# Finding the pressure that gives Al2GaInN4 (I-4) a set minimum direct gap

HSE06@PBE calculations in GPAW 26.7.0 are used to find the pressure at which Al2GaInN4 (I-4) has a minimum direct gap of 3.53 eV, to within 0.02 eV. The calculations used structures previously relaxed with PBEsol. Calculations can be done at 0, 2.5, 5, 7.5 and 10 GPa only.

The first run, at 0 GPa, gives 3.29 eV. The first run used a setting at one end of the available range, and its value came out too low. Only settings on one side remain, so the next run uses 2.5 GPa. It gives 3.39 eV.

A straight line through the last two runs reaches the target at about 6.0 GPa. Nearest available setting: 5 GPa, giving 3.48 eV. From a linear estimate, the target lies at about 6.4 GPa. Running the nearest setting, 7.5 GPa: 3.56 eV. No setting meets the tolerance. The target of 3.53 eV lies between the results for 5 GPa and 7.5 GPa, two neighbouring settings, but neither is close enough. The closer one is 7.5 GPa, at 3.56 eV. A straight line between the two results reaches 3.53 eV at about 6.6 GPa.